### The Young's modulus of crystals of space group P4/mmm that contain nitrogen: finding a suitable crystal

The problem is to find which of 13 crystals of space group P4/mmm that contain nitrogen has a Young's modulus of 322 GPa, within 10 GPa. The Young's modulus is calculated with PET-OMAD-S in UPET 0.3.1, for one candidate at a time.

The table below lists the formation energy of the candidates, as obtained in earlier calculations.

<table>
<tr><th>candidate</th><th>formation energy (eV/atom)</th></tr>
<tr><td>Nb4CN3</td><td>−1.050</td></tr>
<tr><td>ScGaN2</td><td>−1.055</td></tr>
<tr><td>ScInN2</td><td>−0.898</td></tr>
<tr><td>AlMoN2</td><td>−0.627</td></tr>
<tr><td>TaNbN2</td><td>−1.141</td></tr>
<tr><td>Ba2CaBiN</td><td>−0.858</td></tr>
<tr><td>ScBN2</td><td>−0.107</td></tr>
<tr><td>HfTiN2</td><td>−1.923</td></tr>
<tr><td>CaMg2PN</td><td>−0.884</td></tr>
<tr><td>ScAlN2</td><td>−1.567</td></tr>
<tr><td>Sc2AlInN4</td><td>−1.226</td></tr>
<tr><td>ZrSiN2</td><td>−0.769</td></tr>
<tr><td>Sc2AlGaN4</td><td>−1.310</td></tr>
</table>

Since earlier results for crystals of space group P4/mmm that contain nitrogen show that a higher formation energy mostly accompanies a lower Young's modulus, we let the formation energy guide the choice.

Starting with ScAlN2, we obtain 407 GPa. As the result is too high, we proceed to Sc2AlInN4, whose formation energy of −1.226 eV/atom is higher. The calculation gives 318 GPa. This crystal is therefore the one sought, and the search ends here.